# Finding a crystal with a target effective hole mass among crystals that contain aluminium

Among 11 crystals that contain aluminium, find one with an effective hole mass of 0.151 mₑ (tolerance 0.020 mₑ). Calculations: LDA (VWN) in FLEUR, one candidate per run. The crystal structures used here were relaxed with PBE first.

Here are the candidates with their minimum direct gap, taken from earlier calculations:

| candidate | structure | minimum direct gap (eV) |
|---|---|---|
| GaAlP2 | P-4m2 | 1.6 |
| Sc5Al3N8 | Pm | 0.4 |
| AlInP2 | P-4m2 | 1.4 |
| LiAlO2 | R-3m | 6.2 |
| AlGa2As3 | Imm2 | 0.5 |
| YAlN2 | P4/mmm | 0.3 |
| Al4SbAs3 | P-43m | 0.6 |
| YAlGaN3 | P3m1 | 1.5 |
| AlSb | zinc blende | 1.1 |
| Al3As2P | I-4m2 | 1.7 |
| YAlInN3 | P3m1 | 1.9 |

Earlier results for crystals that contain aluminium show that a larger minimum direct gap mostly goes with a larger effective hole mass, which guides the choice here.

The first candidate is GaAlP2, with an effective hole mass of 0.253 mₑ. Above the target. A smaller minimum direct gap is tried with AlInP2 (1.4 eV), which gives 0.221 mₑ. Since the value is too high, the next candidate is AlSb, whose minimum direct gap is smaller (1.1 eV). Result: 0.150 mₑ. It matches 0.151 mₑ, which ends the search after three runs.